**Dependence of the maximum zone-centre phonon frequency without LO shift of AgInTe2 (I-42d) on pressure**

For AgInTe2 (I-42d), we seek the pressure at which the maximum zone-centre phonon frequency without LO shift comes to 175.3 cm⁻¹ within 0.6 cm⁻¹, using r2SCAN calculations in the unnamed plane-wave code. Calculations are available only at 0, 0.5, 1, 1.5 and 2 GPa, so the answer must be chosen from these settings.

The search begins at 1.5 GPa with a value of 172.5 cm⁻¹.

The value is below the target. As a single point gives no direction, the next run is at 2 GPa, which yields 175.2 cm⁻¹. The target of 175.3 cm⁻¹ is thereby reached within the tolerance, after two runs in total.